# Identifying a crystal with a given elastic constant C44 among crystals that contain carbon

The aim was to find, among 16 crystals that contain carbon, a crystal whose elastic constant C44 equals 95.0 GPa to within 7.0 GPa. Each candidate was calculated in turn using PET-MAD-S 1.6 in UPET. For reference, the previously calculated formation energy of each candidate is given in the table.

| candidate | formation energy (eV/atom) |
|---|---|
| Zr3Mo3C2N4 (P-3m1) | −0.547 |
| NbC (NiAs type) | −0.619 |
| Ta5NbC6 (P-3m1) | −0.727 |
| Hf2Si3C5 (R3m) | −0.167 |
| LiMgC12 (P6/mmm) | 0.018 |
| VMoC2 (P4/mmm) | −0.231 |
| Nb6CN2 (P312) | −0.915 |
| TaNb6C7 (R-3m) | −0.695 |
| NbVPC (P-6m2) | −0.835 |
| HfMoC2 (P4/mmm) | −0.494 |
| Sc3InC (Pm-3m) | −0.840 |
| YTaC2 (R-3m) | −0.626 |
| Si4GeC5 (I-4) | −0.205 |
| SiPb2C (R3m) | 1.058 |
| BaZn2TeC (P3m1) | −0.161 |
| TiAlWC (R3m) | −0.460 |

In previous work on crystals that contain carbon, crystals with a higher formation energy were found for the most part to have a lower elastic constant C44. This observation informed the order in which candidates were examined.

Sc3InC was calculated first, with an elastic constant C44 of 78.9 GPa. To raise the value, a candidate with a lower formation energy was selected. Nb6CN2, with −0.915 eV/atom, gave 92.5 GPa. This crystal thus satisfies the target of 95.0 GPa and concludes the search.